Among 11 crystals of two elements, a band gap of 0.76 eV (tolerance 0.05 eV) is sought. Each candidate is calculated in turn with revPBE using FLEUR. Structure relaxation was done separately, with PBE+D3(BJ), before these calculations.

Each candidate's mean atomic mass is available in advance, as listed here.

| candidate | mean atomic mass (u) |
|---|---|
| TiSe2 (CdI2 type) | 69 |
| HfSe2 (CdI2 type) | 112 |
| Sb2Se3 (R-3m) | 96 |
| SnS2 (CdI2 type) | 61 |
| Bi2Te3 (R-3m) | 160 |
| MgI2 (CdI2 type) | 93 |
| GaSe (P6_3/mmc) | 74 |
| In2Te3 (R-3m) | 122 |
| MoSe2 (P6_3/mmc) | 85 |
| Sb2Te3 (R-3m) | 125 |
| MoS2 (P6_3/mmc) | 53 |

For crystals of two elements, previous results link a higher mean atomic mass to a smaller band gap in most cases, which informs the next choice. Starting with Bi2Te3 gives a band gap of 0.30 eV. Too low. The next choice is Sb2Te3, whose mean atomic mass is lower at 125 u. It yields 0.00 eV. Against expectation, Sb2Te3 moved the result away from the target. The mean atomic mass is a rough guide only. Since the value is below the target, a candidate with a lower mean atomic mass follows: Sb2Se3, at 96 u. Result: 0.00 eV. The result falls short of the target. Next is a crystal with a lower mean atomic mass, GaSe (74 u), which gives 0.93 eV. A linear estimate from the last two results gives a mean atomic mass of about 78 u. The closest remaining candidate is MoSe2 (85 u), which yields 0.75 eV. This is the crystal that was looked for, after five runs.